## Targeting a given density within crystals that contain tellurium

The search covers 9 crystals that contain tellurium, with the aim of finding a density of 6.33 g/cm³ (tolerance 0.10 g/cm³). Candidates were calculated one after another with HSE06 in VASP 6.6.1. The mean atomic mass of each candidate, known beforehand, is listed below.

\begin{tabular}{lr}
\hline
candidate & mean atomic mass (u) \\
\hline
ZnCdTe2 (Pmc2\_1) & 108.25 \\
ScAuTe2 (R-3m) & 124.28 \\
NbAg3Te3Se (R3m) & 109.79 \\
Cd4Te3Se (Cm) & 113.93 \\
Mg3ZnTeSe2S (Amm2) & 56.99 \\
AlGaTeS2 (Cc) & 57.69 \\
SrCa2Te3 (C2/c) & 91.76 \\
Sn2TeS3 (R-3m) & 76.87 \\
ZnTe (rock salt) & 96.49 \\
\hline
\end{tabular}

For crystals that contain tellurium, earlier results indicate that the density tends to be higher when the mean atomic mass is higher. This was used to select the next candidate.

For SrCa2Te3, the first candidate, the calculated density is 4.46 g/cm³. The value lies below the target. ScAuTe2, whose mean atomic mass is higher at 124.28 u, was calculated next and gives 6.27 g/cm³. With this result within the tolerance, the search is complete. It required two runs.